At what pressure is the volume per atom of Al2TeSe4 (I4/m) equal to 26.446 Å³, within 0.100 Å³? PET-OMat-S calculations in UPET 0.3.1 give the answer. The available settings are 0, 0.5, 1 and 1.5 GPa, and no others can be run.

Starting at 0 GPa gives 28.564 Å³. So far the result is too high. Because pressure lowers the volume per atom, the search moves to 0.5 GPa, which gives 27.668 Å³. A straight line through the two latest runs points to about 1.18 GPa. The run at 1 GPa, closest to it, gives 26.820 Å³. The step helped but not enough. Going further, to 1.5 GPa, gives 26.157 Å³. Neither neighbour is within the tolerance: 1 GPa and 1.5 GPa bracket 26.446 Å³ but both miss. Closest: 1.5 GPa, at 26.157 Å³. A straight line between the two gives roughly 1.28 GPa.